We want the biaxial strain in the (001) plane at which the minimum direct gap of In2SeS (Pm) reaches 0.69 eV, within 0.03 eV. PBE+D3(BJ) calculations in VASP answer this. The runs exist for -2.4, -1.2, 0 and +1.2 %, and for no other settings.

We start at +1.2 %. The result is 0.27 eV.

With the first run placed at the extreme end of the range and its result too low, the search could only move in one direction. -1.2 % was therefore tried next, giving 0.71 eV.

This is close enough. We end the search here.

To hit 0.69 eV exactly, the setting would be about -1.09 %, by interpolation between the runs.